The task: find, among 10 crystals that contain oxygen, a crystal whose density equals 1.308 g/cm³ to within 0.300 g/cm³. PBE calculations in the unnamed plane-wave code handle one candidate at a time. For each candidate, the mean atomic mass is already known:

| candidate | structure | mean atomic mass (u) |
|---|---|---|
| Te3O2 | P6/mmm | 83 |
| CaO | P-6m2 | 28 |
| SrHf2O5 | Cmcm | 66 |
| TaO | P6/mmm | 98 |
| Ta2Si2O | P4mm | 87 |
| ZrSiO4 | I4_1/amd | 31 |
| Al2Te2O | P6/mmm | 65 |
| NaLaMnMoO6 | P-1 | 41 |
| Ta3Au2AsO13 | P1 | 64 |
| Li2O | P6/mmm | 10 |

Among crystals that contain oxygen, a higher mean atomic mass mostly goes with a higher density, according to earlier results. This guides our choice of candidates. A first calculation for Te3O2 yields 5.803 g/cm³. Since the value is too high, we choose NaLaMnMoO6, with a lower mean atomic mass of 41 u, and obtain 5.576 g/cm³. We need a lower mean atomic mass and take Li2O, with 10 u. It returns 1.172 g/cm³. The result satisfies the target 1.308 g/cm³, so the search ends here. It takes three runs.